Target: a volume per atom of 12.47 Å³ for SnO2 (rutile), within 0.04 Å³. Setting varied: biaxial strain in the (110) plane. Method: PBEsol in Quantum ESPRESSO 7.5. Values are available at 0, +1.2, +2.4 and +3.6 %. Other settings have no entries.

The first run, at +3.6 %, gives 12.97 Å³.

The last value was too high. It is known that stretching a crystal usually gives it more volume. The next run therefore uses +2.4 %, and the result is 12.72 Å³.

A linear estimate places the target at about +1.2 %. So the next run is at +1.2 %, which gives 12.48 Å³.

That is within the tolerance. In total the search took three runs.

The runs are listed here in the order they were made.

```
strain (%),volume per atom (Å³)
3.6,12.97
2.4,12.72
1.2,12.48
```